The search covers 9 crystals that contain bismuth and stops at one whose elastic constant C12 is 65 GPa, within 1 GPa. Calculations use r2SCAN in the unnamed code, one candidate per run.

Values of the formation energy, known from earlier calculations, are available for every candidate:

\begin{tabular}{lr}
\hline
candidate & formation energy (eV/atom) \\
\hline
Ca4BiAsO (I4mm) & -1.841 \\
MgSn2Bi2 (R-3m) & 0.007 \\
RbMgBi (P4/nmm) & -0.619 \\
Ga3BiAs2 (I-4m2) & -0.253 \\
Ca4BiPO (I4mm) & -1.812 \\
Sr2MgBiO6 (Fm-3m) & -2.140 \\
NaMgBi (P4/nmm) & -0.530 \\
Na3BiO4 (I-42m) & -1.388 \\
LiMgBi (P4/nmm) & -0.451 \\
\hline
\end{tabular}

Among crystals that contain bismuth, a higher formation energy mostly goes with a lower elastic constant C12, according to earlier results. This guides the choice of candidates.

1. The first candidate is Na3BiO4, with an elastic constant C12 of 42 GPa.
2. Since the value is below the target, a crystal with a lower formation energy is chosen next. This is Sr2MgBiO6, at -2.140 eV/atom, and it gives 65 GPa.

With this value inside the tolerance, the crystal is the one sought, and the workflow finishes after two runs.